Pressure and the change in volume per atom of NbRu3 (Cu3Au type)

We search for the pressure that brings the change in volume per atom of NbRu3 (Cu3Au type) to -2.31 % within 0.10 %, using PBEsol in VASP 6.6.1. The available runs cover 2.5, 5, 7.5 and 10 GPa and no settings in between.

A first calculation at 10 GPa returns -3.10 %. Because the first run sits at an end of the range and falls short, the search continues on the one remaining side. Setting 7.5 GPa follows and yields -2.37 %. This is close enough to -2.31 % to meet the tolerance, so no further runs follow.